We want to know at which thickness of a film with (11-20) faces the minimum direct gap of Be2Cd2TeS3 (P3m1) comes to 2.745 eV, give or take 0.070 eV. The calculations were done with PBE in VASP. I should say that runs are possible at 3.9, 5.9, 7.8 and 9.8 Å and at nothing in between.

The first setting tried was 7.8 Å, and it gave 1.650 eV. This is below the target, but a single run doesn't show which way to move. A second run at 3.9 Å gave 2.714 eV. That meets the target within the tolerance, so there was no need to go further. In all, the search used two runs.